# Target minimum direct gap in crystals of two elements

We search 11 crystals of two elements for a minimum direct gap of 2.8 eV, within 0.1 eV. One candidate is calculated at a time, with SCAN in VASP. The structures used here come from an earlier relaxation with LDA.

Known mean atomic mass of each candidate:

| candidate | structure | mean atomic mass (u) |
|---|---|---|
| SiC | R-3m | 20.05 |
| SiC | R3m | 20.05 |
| Ga2S3 | Imm2 | 47.13 |
| Sn3N4 | P6_3/m | 58.88 |
| SiGe | Imm2 | 50.36 |
| GaSb | zinc blende | 95.74 |
| SiC | wurtzite | 20.05 |
| TiSi | zinc blende | 37.98 |
| Al4C3 | R-3m | 20.57 |
| BP | zinc blende | 20.89 |
| Ge3N4 | P6_3/m | 39.13 |

Earlier results for crystals of two elements show that those with a higher mean atomic mass mostly have a smaller minimum direct gap. This guides the choice.

First candidate: Ga2S3. Result: 2.0 eV. Too low. We pick a candidate with a lower mean atomic mass, Ge3N4 (39.13 u). The result is 2.8 eV. This is the crystal the search looked for.